### Target density: a search among crystals of space group P3m1 that contain oxygen

Among 8 crystals of space group P3m1 that contain oxygen, we want one whose density is 5.555 g/cm³, within 0.060 g/cm³. The density is calculated for each candidate in turn, with PBE in Quantum ESPRESSO. The mean atomic mass of each candidate is already known and is listed below.

| candidate | mean atomic mass (u) |
|---|---|
| LiLaHf3PbO9 | 69 |
| ScInO3 | 42 |
| Zn3CdO4 | 47 |
| Mg3Zn2CdO6 | 34 |
| MgSnO2 | 44 |
| LiGaO2 | 27 |
| Zn5CuO6 | 41 |
| MgZn2Cd3O6 | 49 |

Earlier results for crystals of space group P3m1 that contain oxygen show that a higher mean atomic mass mostly goes with a higher density. We use that to guide the choice. Our first run is on ScInO3, which gives 5.690 g/cm³. That is too high, so we move to a crystal with a lower mean atomic mass: Zn5CuO6, at 41 u. It gives 5.501 g/cm³. That matches the target of 5.555 g/cm³, and the search ends with this crystal.